**Search for a given band gap in crystals of four elements**

Target: a band gap of 3.0 eV, within 0.2 eV, among 9 crystals of four elements. Candidates are computed in turn with AM05 in Quantum ESPRESSO. The structures were relaxed beforehand with PBE, a different method.

Below, the mean atomic mass of each candidate, known in advance.

| candidate | mean atomic mass (u) |
|---|---|
| La2Pd3IrPb4 (P4mm) | 161.8 |
| Mn3GaFe3Bi (P-6m2) | 76.4 |
| CoPt2IrSi4 (Pm) | 94.2 |
| GaInAsN (I2_12_12_1) | 68.4 |
| Ba3ZrSn2O9 (Cmmm) | 59.0 |
| Li2BiAsO6 (R3) | 39.4 |
| LaLuAl2O6 (R3) | 46.4 |
| CsLiTa2O6 (R3m) | 59.8 |
| LuScAl2O6 (P-3m1) | 37.0 |

The choice is guided by earlier results for crystals of four elements: a higher mean atomic mass has mostly come with a smaller band gap.

Starting with Mn3GaFe3Bi, the calculated band gap is 0.0 eV. To go up, the next choice is LuScAl2O6, whose mean atomic mass of 37.0 u is lower. It gives 3.9 eV. A straight line through the last two results puts the target at a mean atomic mass of about 46.1 u. Of those left, LaLuAl2O6 comes nearest (46.4 u) and gives 5.1 eV. Against the rule of thumb, LaLuAl2O6 lands further from the target. The mean atomic mass alone does not decide the result, and the search continues. To come down, the next choice is CsLiTa2O6, whose mean atomic mass of 59.8 u is higher. It gives 2.9 eV. With this result the search has found its crystal, after four runs.